This section seeks the biaxial strain in the (0001) plane at which HfSiC2 (P3m1) attains a transverse speed of sound of 2.928 km/s, to within 0.006 km/s, using PBEsol as implemented in Quantum ESPRESSO. Calculations are available only at -1.6, -0.8, 0, +0.8 and +1.6 %, so the answer can be given only in terms of these settings.

The first setting tried is 0 %, which gives 2.891 km/s.

This is too low, and a single run does not show in which direction the setting should move, so a second run is made at −0.8 %, giving 2.826 km/s.

A linear estimate from the two latest runs gives about +0.46 % for the target, and the nearest available setting, +0.8 %, produces 2.927 km/s.

This lies within the tolerance of the target, and the search therefore ends here.

The runs described above are collected in the table below, in the order in which they were carried out.

| strain (%) | transverse speed of sound (km/s) |
|---|---|
| 0 | 2.891 |
| −0.8 | 2.826 |
| 0.8 | 2.927 |